This memo sets out a search for the biaxial strain in the (0001) plane giving Cu3BiS3 (R-3) a volume per atom of 18.826 Å³ within 0.040 Å³, using PBE calculations in CP2K 2026.2. Runs are limited to -1.6, -0.8, 0, +0.8 and +1.6 %, and no intermediate settings are available.

At 0 % the result is 19.156 Å³. Because stretching a crystal usually gives it more volume, a value that is too high points towards -1.6 %. That setting is run next and yields 18.802 Å³. That lies within tolerance, and no further runs are needed.